# Biaxial strain in the (0001) plane required for a given in-plane stress of TaNb3C2N2 (R-3m)

For TaNb3C2N2 (R-3m), the biaxial strain in the (0001) plane is varied until the in-plane stress equals 3.94 GPa within 0.80 GPa. Each run uses PBE in VASP 6.6.1. For this search, runs are limited to -1.6, -0.8, +0.8 and +1.6 %.

The first run, at +1.6 %, gives 7.98 GPa.

−0.8 % is chosen next because the value so far is too high and more stretching needs more tensile stress. It gives −4.30 GPa.

By a linear estimate through the last two points, the target lies at about +0.81 %. The next run uses +0.8 % and yields 4.03 GPa.

That lies within the tolerance, so no further run is needed. Total: three runs.

The table below lists all runs described above in the order in which they were carried out.

<table>
<tr><th>strain (%)</th><th>in-plane stress (GPa)</th></tr>
<tr><td>1.6</td><td>7.98</td></tr>
<tr><td>−0.8</td><td>−4.30</td></tr>
<tr><td>0.8</td><td>4.03</td></tr>
</table>